**The lattice parameter a of crystals with the wurtzite structure compared with a target value**

The task is to find, among 10 crystals with the wurtzite structure, one with a lattice parameter a of 4.199 Å, to within 0.060 Å. Each candidate is calculated separately with MS2 in VASP 6.6.1. The mean atomic mass of each candidate is already known and is listed in the table below.

```json
[
  {"candidate": "AlSb", "mean atomic mass (u)": 74.37},
  {"candidate": "CdSe", "mean atomic mass (u)": 95.69},
  {"candidate": "InP", "mean atomic mass (u)": 72.90},
  {"candidate": "MgTe", "mean atomic mass (u)": 75.95},
  {"candidate": "InAs", "mean atomic mass (u)": 94.87},
  {"candidate": "BiSb", "mean atomic mass (u)": 165.37},
  {"candidate": "GaN", "mean atomic mass (u)": 41.87},
  {"candidate": "BP", "mean atomic mass (u)": 20.89},
  {"candidate": "InSb", "mean atomic mass (u)": 118.29},
  {"candidate": "CdTe", "mean atomic mass (u)": 120.00}
]
```

Earlier data on crystals with the wurtzite structure show a tendency that helps here. Those with a higher mean atomic mass mostly also have a larger lattice parameter a, and the next candidate is chosen accordingly. The first candidate is BP, with a lattice parameter a of 3.182 Å. That is too low, so the next candidate has a higher mean atomic mass: InAs, with 94.87 u. It gives 4.299 Å. Since the result lies above the target, we turn to a crystal with a lower mean atomic mass. This is AlSb, at 74.37 u, and it gives 4.355 Å. With AlSb the value moved away from the target. The mean atomic mass is a useful guide but not a complete one, so we continue. Since the result lies above the target, we turn to a crystal with a lower mean atomic mass. This is InP, at 72.90 u, and it gives 4.165 Å. The search ends with this crystal, after four runs.